On the strain along [001] under uniaxial stress required for a given volume per atom of AlRu (CsCl type)

The aim was a volume per atom of 13.200 Å³ for AlRu (CsCl type), to within 0.009 Å³, by adjusting the strain along [001] under uniaxial stress. The calculations used r2SCAN+SOC in the unnamed plane-wave code. It should be said that the calculations are restricted to -3.6, -2.4, -1.2 and 0 %.

At -2.4 %, the calculation gives 13.139 Å³. At this point the result is too low. It is known that stretching a crystal usually gives it more volume, so the search moves to 0 %. This gives 13.256 Å³. A straight line through the last two runs reaches the target at about -1.1 %. The nearest available setting is -1.2 %, which gave 13.196 Å³. With the result inside the tolerance, the search stops at this point.